We want to find the biaxial strain in the plane normal to [001] at which BN (zinc blende) has a volume per atom of 5.87 Å³, to within 0.01 Å³. The calculations are done with PBEsol in the unnamed plane-wave code. In this protocol, the allowed settings are fixed to -2.73, -0.23, 0, +0.69, +1.78 and +1.84 %. Intermediate settings cannot be run.

The starting point is +1.84 %, with a result of 6.03 Å³. Known from physics: stretching a crystal usually gives it more volume. With the current value too high, the search moves to 0 % and obtains 5.86 Å³.

Since this value is within the tolerance, we stop here, after two runs. An interpolation between the runs places the exact value of 5.87 Å³ at about +0.1082 %.